**Finding the right biaxial strain in the (001) plane for a chosen mean nearest-neighbour distance in TaMnAlRu (F-43m)**

We look for the biaxial strain in the (001) plane that gives TaMnAlRu (F-43m) a mean nearest-neighbour distance of 2.6357 Å, within 0.0008 Å. Each run is a PET-OMat-S calculation in UPET. Runs were possible at a fixed set of settings only. These were -1.5, -1, -0.5 and 0 %.

We start at 0 %. The result is 2.6418 Å.

The search tries −0.5 % next and gets 2.6375 Å. The reason for this choice is simple. The value was too high, and stretching a crystal usually moves its atoms apart.

The change helped but fell short. A run further along, at −1 %, gives 2.6336 Å.

No setting hits the target. −1 % and −0.5 % sit next to each other, and their results bracket 2.6357 Å. Both miss by more than the tolerance allows. −0.5 % comes closest, at 2.6375 Å. Drawing a straight line between them puts the target near −0.73 %.